The question is which of these 9 crystals that contain iron has a maximum atomic spin moment of 3.59 μB, within 0.04 μB. The maximum atomic spin moment is calculated with revPBE in SIESTA 5.4.2, one candidate at a time.

The mean nearest-neighbour distance of each candidate is already known from earlier calculations:

```
candidate	structure	mean nearest-neighbour distance (Å)
BiFeO3	Pnma	2.110
FeNi3	Cu3Au type	2.524
FeSnF4	Cmmm	2.155
ZnFeO2	C2/m	2.141
FeCoF4	Cmmm	2.057
FePd3	Cu3Au type	2.766
FeNi	P4/mmm	2.546
FeNi	CsCl type	2.500
FeNi	R-3m	2.548
```

In earlier results for crystals that contain iron, the mean nearest-neighbour distance and the maximum atomic spin moment mostly move in opposite directions. A larger mean nearest-neighbour distance therefore points to a smaller maximum atomic spin moment, and that guides the choice.

The search begins with FeNi (R-3m), which gives 2.70 μB.

That is too low, so the next pick has a smaller mean nearest-neighbour distance: FeCoF4, with 2.057 Å. It gives 3.78 μB.

Linearly, the last two results point to a mean nearest-neighbour distance near 2.143 Å. The next candidate is ZnFeO2, whose mean nearest-neighbour distance of 2.141 Å is nearest, and it gives 3.60 μB.

That result is within the tolerance of the target, so this is the crystal the search was after.